Using VASP and r2SCAN, the ionisation energy of 11 films that contain selenium is calculated candidate by candidate until one reaches 4.7 eV within 0.1 eV. The mean nearest-neighbour distance of each candidate is known from earlier calculations and is listed in the table below.

```
candidate	crystal structure	film	mean nearest-neighbour distance (Å)
Pb4Te2SeS(010)	C2/m	6.6 Å	2.9119
Zn2BeSeS2(010)	Imm2	16.7 Å	2.1951
SnSe(110)	rock salt	8.4 Å	2.7657
CdPbSeS(11-20)	R3m	4.0 Å	2.5939
ZnSe(10-10)	P6_3mc	6.9 Å	2.3619
PdSe2(001)	Pa-3	6.2 Å	2.4685
Cd4Te2SeS(11-20)	R3m	4.4 Å	2.6135
Pb3TeSe2(010)	C2/c	19.8 Å	3.0171
SrSe(110)	rock salt	8.8 Å	3.0177
ZnHgTeSe(11-20)	P3m1	4.3 Å	2.4780
CdSe(11-20)	wurtzite	8.6 Å	2.6033
```

Earlier results for films that contain selenium show that those with a larger mean nearest-neighbour distance mostly have a lower ionisation energy. This guides the choice of the next candidate.

We begin with CdSe(11-20) and obtain 6.1 eV. Too high, then. Next is SrSe(110), whose mean nearest-neighbour distance of 3.0177 Å is larger, and it yields 4.4 eV. Drawing a straight line through the last two points suggests a mean nearest-neighbour distance of roughly 2.9446 Å. We take Pb4Te2SeS(010), with 2.9119 Å, and obtain 4.5 eV. Next, a linear estimate gives a mean nearest-neighbour distance of about 2.7003 Å, and SnSe(110), with 2.7657 Å, is the closest candidate left. It gives 4.7 eV. This is the crystal we were looking for, so the search ends.